This record asks which of 10 crystals that contain oxygen has a volume per atom of 15.095 Å³, to within 0.200 Å³. The volume per atom is calculated for one candidate at a time with PBE in VASP.

The candidates and their previously known mean atomic mass are listed here.

\begin{tabular}{lr}
\hline
candidate & mean atomic mass (u) \\
\hline
Ba2O3 (I4\_1md) & 64.53 \\
Sr3HfMn2O9 (P4/mmm) & 46.35 \\
Ca2ZrPbO6 (P4/mmm) & 47.46 \\
SrZr2PbO6 (P4/mmm) & 57.33 \\
Sc2Ge2O7 (C2/m) & 31.56 \\
Ba2ZrHfO6 (P4/mmm) & 64.04 \\
Ti2SnPb3O9 (P4mm) & 65.34 \\
GeSn3O8 (Cmmm) & 46.40 \\
CaMn2O4 (Fddd) & 30.56 \\
CdSnO2 (R3m) & 65.78 \\
\hline
\end{tabular}

For crystals that contain oxygen, earlier results link a higher mean atomic mass to a larger volume per atom in most cases, so candidates were chosen with this in mind. The first candidate is SrZr2PbO6, with a volume per atom of 14.613 Å³. The value is below the target, so Ba2ZrHfO6 is chosen for its higher mean atomic mass of 64.04 u. Its result is 15.015 Å³. As this is close enough to the target of 15.095 Å³, no further crystals were examined.